**Adjusting pressure to reach a chosen density in Al2Cu (I4/mmm)**

Aim of this series: the pressure giving Al2Cu (I4/mmm) a density of 4.675 g/cm³ within 0.030 g/cm³, found from runs with SevenNet-l3i5 in SevenNet. The runs were limited to 0, 3, 6 and 9 GPa. No other settings were possible.

Started at 0 GPa. Result: 4.488 g/cm³. The value so far was too low. Since pressure raises the density, the next run used 3 GPa, on the side this pointed to, and gave 4.619 g/cm³. Since the last step had not gone far enough, the next run went further, to 6 GPa, and gave 4.744 g/cm³. Neither 3 GPa nor 6 GPa gave a result within the tolerance, although the target of 4.675 g/cm³ fell between them and no setting lay between the two. The nearest result was 4.619 g/cm³, from 3 GPa. Interpolating linearly between them gave an estimate of about 4.3 GPa.